The question was which of 12 crystals of space group Cmcm reaches a maximum zone-centre phonon frequency without LO shift of 590.2 cm⁻¹ within 40.0 cm⁻¹, and we answered it by calculating one candidate at a time with r2SCAN in the unnamed code.

The table below lists the mean nearest-neighbour distance of each candidate, as known from earlier calculations.

| candidate | mean nearest-neighbour distance (Å) |
|---|---|
| MoB | 2.08 |
| NiB | 1.93 |
| ZrCu2 | 2.59 |
| CdSeO4 | 1.74 |
| C | 1.52 |
| Zr3N2O3 | 2.11 |
| BaCdSO | 2.44 |
| InBr | 2.99 |
| RbBF4 | 1.64 |
| ZrGa2 | 2.74 |
| NaBF4 | 1.55 |
| VGa | 2.53 |

For crystals of space group Cmcm, earlier results show a lower maximum zone-centre phonon frequency without LO shift mostly where the mean nearest-neighbour distance is larger, so this trend guides the search. We started with ZrGa2, which gives 251.3 cm⁻¹. The value is below the target, and the next candidate therefore has a smaller mean nearest-neighbour distance. For BaCdSO, with 2.44 Å, the result is 563.2 cm⁻¹. The result falls within the tolerance, so this is the crystal the search was looking for.